This search looks among 11 crystals of space group P-43m for one with an elastic constant C11 of 28.0 GPa, within 6.0 GPa. Candidates are calculated one by one with PET-OMat-S in UPET 0.3.1.

The table below shows the formation energy for each candidate. The values come from earlier calculations.

```json
[
  {"candidate": "Mg3Ag2Se4", "formation energy (eV/atom)": -0.808},
  {"candidate": "Mg4OsN4", "formation energy (eV/atom)": 0.069},
  {"candidate": "Ga3InSb4", "formation energy (eV/atom)": -0.122},
  {"candidate": "Al4As3P", "formation energy (eV/atom)": -0.513},
  {"candidate": "Hg4TeSe3", "formation energy (eV/atom)": -0.180},
  {"candidate": "In4Sb3P", "formation energy (eV/atom)": -0.113},
  {"candidate": "Mg3ZnSe4", "formation energy (eV/atom)": -1.107},
  {"candidate": "Si7Sn", "formation energy (eV/atom)": 0.078},
  {"candidate": "LiAg3Cl4", "formation energy (eV/atom)": -0.938},
  {"candidate": "Ti3NbC4", "formation energy (eV/atom)": -0.169},
  {"candidate": "Al3BAs4", "formation energy (eV/atom)": -0.241}
]
```

Earlier results for crystals of space group P-43m show a trend. Those with a higher formation energy mostly have a higher elastic constant C11. We use this to guide the choice.

The search begins with Al4As3P. Its elastic constant C11 is 108.5 GPa. The value exceeds the target. LiAg3Cl4, whose formation energy is lower at -0.938 eV/atom, is calculated next. It gives 30.7 GPa. The result is close enough to the target of 28.0 GPa. This crystal is the answer, found after two runs.